Searching crystals of space group P-3m1 that contain oxygen for a given band gap

The question here is which of 11 crystals of space group P-3m1 that contain oxygen reaches a band gap of 3.816 eV, within 0.200 eV. Candidates are calculated one after the other with rev-vdW-DF2, using Quantum ESPRESSO.

Previous calculations provide the mean nearest-neighbour distance of each candidate. They are summarised in the table below.

| candidate | mean nearest-neighbour distance (Å) |
|---|---|
| Ga2Cd2O5 | 2.1292 |
| Ge2Bi2O5 | 2.3414 |
| Al2CdSnO6 | 1.9259 |
| Ge2As2O5 | 2.2140 |
| Cd3H4O5 | 1.4369 |
| Ge2Sb2O5 | 2.3009 |
| Y2Ge2O5 | 2.2944 |
| Zn3H4O5 | 1.3665 |
| Mg2H2O3 | 1.4501 |
| Mg3H4O5 | 1.3552 |
| Al2Ge2O5 | 2.0700 |

Within crystals of space group P-3m1 that contain oxygen, previous results show an opposite trend between the two properties: as the mean nearest-neighbour distance increases, the band gap mostly decreases. The next candidate is chosen with this in mind.

1. The search begins with Ge2As2O5, which gives 0.000 eV.
2. That is below the target. The next candidate therefore has a smaller mean nearest-neighbour distance: Zn3H4O5, at 1.3665 Å, which gives 1.719 eV.
3. The last result is too low, so a crystal with a smaller mean nearest-neighbour distance is next: Mg3H4O5, whose mean nearest-neighbour distance is 1.3552 Å. It gives 3.812 eV.

With this result the search is complete. It took three runs in total.